The task was to find the biaxial strain in the (001) plane that brought the minimum direct gap of SnO2 (P4_2/mnm) to 0.88 eV, within 0.01 eV. Calculations were done with PBE in ABINIT. Before these calculations, the crystal structures were relaxed with PBEsol. The available runs covered 0, +1.2, +2.4 and +3.6 % and no other settings.

The search began at 0 %, with a result of 0.98 eV.

Because the first run, at an extreme setting, already gave a value that was too high, the search could only move in one direction. +2.4 % came next and gave 0.79 eV.

A straight line through the last two runs reached the target at about +1.3 %. The nearest available setting was +1.2 %, which gave 0.88 eV.

It was within the tolerance, so the search stopped there.